Question: at which pressure does the lattice parameter a of FeCu6GeS8 (F-43m) reach 10.01 Å, within 0.03 Å? Calculations with PBEsol in VASP 6.6.1 are used to find out. The available settings are 0, 5, 10 and 20 GPa, and no others can be run.

The first setting tried is 0 GPa, which gives 10.33 Å. So far the value is too high. Known from physics: pressure usually shortens the lattice parameters. Next run uses 5 GPa and gives 10.16 Å. A straight line through the last two runs reaches the target at about 9.4 GPa. The nearest available setting is 10 GPa, which gives 10.01 Å. That is within the tolerance of the target, so the search stops here.

All runs described above are listed below in the order they were made.

```
pressure (GPa)	a (Å)
0	10.33
5	10.16
10	10.01
```